I have 11 crystals that contain iridium to choose from and want one with a formation energy of −0.403 eV/atom, within 0.040 eV/atom. The formation energy is calculated with PBE in CP2K 2026.2, candidate by candidate. The table shows the mean nearest-neighbour distance of the candidates, taken from earlier calculations.

```
candidate   structure  mean nearest-neighbour distance (Å)
NbIr2RuO8        Cmmm                                1.989
YIr2Si2        I4/mmm                                2.550
Al3Ir            C2/m                                2.617
PdIr3Si3Ge         Pm                                2.432
TiIrO4         P2_1/c                                1.996
RhIr2       CdI2 type                                2.718
IrTeSe             Cm                                2.574
Al3Ir        P6_3/mmc                                2.521
CoIrSi2        Pmn2_1                                2.331
TiAlIr           P3m1                                2.676
CoPtIr2Si4         Pm                                2.369
```

Earlier results on crystals that contain iridium link a larger mean nearest-neighbour distance to a higher formation energy in most cases, and I rely on that when picking candidates. I start with CoPtIr2Si4, whose formation energy comes out as −0.616 eV/atom. Too low, so the next candidate should have a larger mean nearest-neighbour distance. I pick PdIr3Si3Ge, with 2.432 Å, which gives −0.534 eV/atom. From the last two results, a straight line suggests a mean nearest-neighbour distance near 2.533 Å. I take Al3Ir (P6_3/mmc), the nearest of those left at 2.521 Å, and obtain −0.648 eV/atom. The result for Al3Ir (P6_3/mmc) moved away from the target, against the rule of thumb, so the mean nearest-neighbour distance is not all that counts. I carry on with the search. To bring the value up, I go to a crystal with a larger mean nearest-neighbour distance: Al3Ir (C2/m) (2.617 Å). It gives −0.456 eV/atom. The linear estimate from the last two results is a mean nearest-neighbour distance of about 2.643 Å. Among the remaining crystals, TiAlIr with 2.676 Å is nearest, and its result is −0.410 eV/atom. This is the crystal I was looking for, so the search ends here.